The task is to locate the share of O replaced by S at which WO3 (ReO3 type) reaches a Young's modulus of 325.7 GPa, with a tolerance of 10.0 GPa. Calculations were done with PBEsol in VASP. Runs are available only at 0, 33.3, 66.7, 83.3 and 100 %.

Starting at 33.3 % yields 237.4 GPa.
Since the value is too low and the direction is not yet known, a second run was made at 0 %. It gives 332.2 GPa.
This lies within tolerance of the target of 325.7 GPa, and the search ends after two runs.